**Tuning the lattice parameter a of GeN2 (Pa-3) by share of N replaced by F**

Aim of this experiment: find the share of N replaced by F that brings the lattice parameter a of GeN2 (Pa-3) to 4.71 Å (tolerance 0.01 Å). Method: HSE06, as implemented in the unnamed plane-wave code. Keep in mind that calculations are possible at 0, 3.12, 6.25 and 12.5 % and at no other settings.

The first run, at 3.12 %, gives 4.67 Å. This is too low, and one point alone does not tell us which way to move. The second run, at 12.5 %, gives 4.72 Å. This lies within the tolerance around the target of 4.71 Å, so the search ends after two runs.